Using HSE06+D3 in VASP, we will search for the pressure at which the density of H4C8N (P-1) comes to 1.69 g/cm³, allowing a deviation of 0.02 g/cm³. Before you choose, check which settings are available. The calculations exist only for 0, 1, 2, 3 and 4 GPa.

Our first try is at 0 GPa, and it gives 1.38 g/cm³. So far the value is too low. Since pressure raises the density, the next setting should lie on the side this points to, so we try 1 GPa. It gives 1.49 g/cm³. Next, we draw a straight line through the last two points. It meets the target near 2.8 GPa, so we run at 3 GPa, the closest setting, and get 1.63 g/cm³. A straight line through the last two runs reaches the target at about 3.9 GPa. The nearest available setting is 4 GPa, which gives 1.68 g/cm³. Here the result matches the target of 1.69 g/cm³ within the tolerance, and the search ends.